This brief records a search among 11 crystals that contain zirconium for a Fermi velocity of 4.398 ×10⁵ m/s (tolerance 0.200 ×10⁵ m/s). Each candidate is calculated in turn with FLEUR at the PBE level. All calculations start from geometries previously relaxed with r2SCAN.

The candidates and their mean atomic mass, which is already known, are given below.

| candidate | structure | mean atomic mass (u) |
|---|---|---|
| ZrTaC2 | P4/mmm | 74.05 |
| ZrHfSi2 | Pmmm | 81.47 |
| ZrTaB2 | P4/mmm | 73.45 |
| ZrTaSi2 | P4/mmm | 82.09 |
| ZrNbSi2 | Pmmm | 60.08 |
| ZrTaGe2 | P4/mmm | 104.36 |
| Zr3Cu | Cu3Au type | 84.30 |
| ZrTiN2 | R-3m | 41.78 |
| ZrWC2 | P-6m2 | 74.77 |
| Zr2SiGe | Pmmm | 70.79 |
| ZrWC2 | Pmm2 | 74.77 |

The selection is guided by a trend seen in earlier results for crystals that contain zirconium: those with a higher mean atomic mass tend to have a lower Fermi velocity.

The first candidate is ZrTaB2, with a Fermi velocity of 7.570 ×10⁵ m/s. Since the value exceeds the target, the next candidate has a higher mean atomic mass. This is ZrTaGe2 (104.36 u), which yields 4.515 ×10⁵ m/s. With this result inside the tolerance, the crystal is identified and the search stops.